For ZnS (wurtzite), the biaxial strain in the (11-20) plane is sought at which the Poisson's ratio equals 0.3228 within a tolerance of 0.0010. The calculations use PBEsol in Quantum ESPRESSO 7.5. At settings other than -3, -2, -1 and 0 %, no runs could be done.

The calculation at 0 % serves as a starting point and gives 0.3130. The value from the first run is too low, and that run used the extreme setting. Accordingly, the search continues on the one remaining side with -2 %, which gives 0.3310. By a linear estimate based on the last two runs, the target lies at about -1.1 %. The next run is therefore at -1 %, with the result 0.3228. Since this value satisfies the tolerance, the search terminates after three runs.